Using PET-OMat-S in UPET 0.3.1, candidates from 10 crystals that contain titanium are calculated one after the other until one has a formation energy within 0.050 eV/atom of −0.514 eV/atom.

Mean nearest-neighbour distances for each candidate, from earlier calculations:

\begin{tabular}{lr}
\hline
candidate & mean nearest-neighbour distance (Å) \\
\hline
Ti4MoN5 (P-6m2) & 2.135 \\
TiSi2C3 (I-4m2) & 1.928 \\
Ti4Al7Co (Pmmm) & 2.712 \\
TiNb2CN2 (I4mm) & 2.156 \\
Ti6PdPt (P4/mmm) & 2.754 \\
ZrTiVN3 (P3m1) & 2.145 \\
TiGa12 (Im-3) & 2.819 \\
TiMoSi2 (Pmm2) & 2.616 \\
TiCoPt2Si4 (Pm) & 2.410 \\
TiNiSb (half-Heusler) & 2.575 \\
\hline
\end{tabular}

Previous data on crystals that contain titanium link a larger mean nearest-neighbour distance to a higher formation energy in most cases, and that steers which candidate comes next. The search starts with Ti4Al7Co, whose formation energy comes out at −0.412 eV/atom. Too high. Next is TiMoSi2, which has a smaller mean nearest-neighbour distance (2.616 Å), giving −0.392 eV/atom. So the rule of thumb fails for TiMoSi2, whose result moved away from the target. Other factors besides mean nearest-neighbour distance are at work, and the search continues. With the value too high, TiNiSb comes next for its smaller mean nearest-neighbour distance of 2.575 Å, and it gives −0.499 eV/atom. This is the crystal we were looking for, so the search stops here.